The lattice parameter a of BaSr2Ti3O9 (P-3m1) is to be brought to 5.618 Å, within 0.010 Å, by adjusting the share of Ti replaced by Sn. All runs use PBE in VASP. Calculations are available only at the following settings: 0, 33.3, 66.7 and 100 %.

The first run, at 66.7 %, gives 5.765 Å.

The value exceeds the target, and one run alone does not indicate the direction of change. A second run at 100 % yields 5.848 Å.

From the last two runs, a linear estimate puts the target at approximately 8 %. The nearest setting that can be used is 0 %, which gives 5.614 Å.

The value is sufficiently close to the target of 5.618 Å, and the search is complete after three runs.